For Sb2TeSe2 (single layer), the biaxial strain in its plane is sought at which its minimum optical phonon frequency comes to 29.9 cm⁻¹, within 1.0 cm⁻¹, by means of r2SCAN calculations performed with VASP. Calculations are available only at -3, -1.5, 0 and +1.5 %, so the answer can be given only in terms of these settings.

The first run, at 0 %, gives 48.0 cm⁻¹.

This is too high, and a single run does not show in which direction the setting should move, so a second run is made at +1.5 %, giving 29.7 cm⁻¹. The result is thus within the tolerance, which concludes the search after two runs.